Among 13 crystals that contain selenium, which reaches a volume per atom of 28.60 Å³ to within 0.40 Å³? Calculations with VASP 6.6.1 at the r2SCAN level, one crystal at a time, decide it.

The known mean atomic mass of each candidate:

```
candidate    structure  mean atomic mass (u)
Sr2Cu2SeSF2       P4mm                 56.42
Sn4TeSe2S         Pmmm                 99.06
Pb4SeS3           C2/m                125.49
CdPb2Te2Se      I4/mmm                143.50
Mn4Hg2SeS5        P3m1                 71.68
Mg6TeSe3S2          Pm                 47.87
ZnHgSe2             Cm                105.98
Ga4Te5Se            P1                 99.59
ZnPb3Se4         Pm-3m                125.36
Cd6SeS5             Cm                 76.14
Hf3TiSe8            P1                101.26
TaNbSe5           Cmcm                 95.53
In2CuAsSe2       I-4m2                 87.67
```

Following earlier results for crystals that contain selenium, in which a higher mean atomic mass mostly came with a larger volume per atom, the choice is made accordingly. The first candidate is CdPb2Te2Se, with a volume per atom of 31.74 Å³. Since the value is too high, we pick ZnPb3Se4 with its lower mean atomic mass (125.36 u) and obtain 27.20 Å³. By a straight line through the last two results, the target lies at a mean atomic mass of about 130.95 u. The closest remaining crystal, Pb4SeS3 (125.49 u), gives 27.33 Å³. The search ends without a match. The results so far and the search rule put the wanted mean atomic mass between 125.49 u and 143.50 u, and no untried candidate falls in that range. The closest result was that of Pb4SeS3, at 27.33 Å³.